Among 10 crystals of two elements, which one has a density equal to 7.84 g/cm³, to within 0.30 g/cm³? We answer this by calculating the density of candidates in turn, using PBE in the unnamed plane-wave code.

The table lists the candidates together with their mean atomic masses, which are already known.

| candidate | structure | mean atomic mass (u) |
|---|---|---|
| ZrC3 | R32 | 31.81 |
| CsRh2 | P4/nmm | 112.91 |
| HfB3 | Cu3Au type | 52.73 |
| TiC2 | Fddd | 23.96 |
| CaH4 | Pm-3m | 8.82 |
| GdN | I4mm | 85.63 |
| Si2C3 | P-3m1 | 18.44 |
| ZrB2 | Cmmm | 37.61 |
| AlSn4 | P6/mmm | 100.36 |
| Al6W | Fmm2 | 49.39 |

Previous results for crystals of two elements suggest that a higher mean atomic mass generally accompanies a higher density. The choice of candidate is guided by this.

1. We begin with ZrB2, and its density is found to be 4.27 g/cm³.
2. Since the value is too low, we choose GdN, with a higher mean atomic mass of 85.63 u, and obtain 9.18 g/cm³.
3. The result is above the target. The next candidate should have a lower mean atomic mass, and HfB3, at 52.73 u, gives 8.97 g/cm³.
4. Since the value is too high, we choose Al6W, with a lower mean atomic mass of 49.39 u, and obtain 4.58 g/cm³.

After four runs, the position is as follows. The search rule and the values already obtained place the wanted mean atomic mass between 49.39 u and 52.73 u, yet no remaining candidate lies within those limits. The nearest we came was HfB3, with 8.97 g/cm³.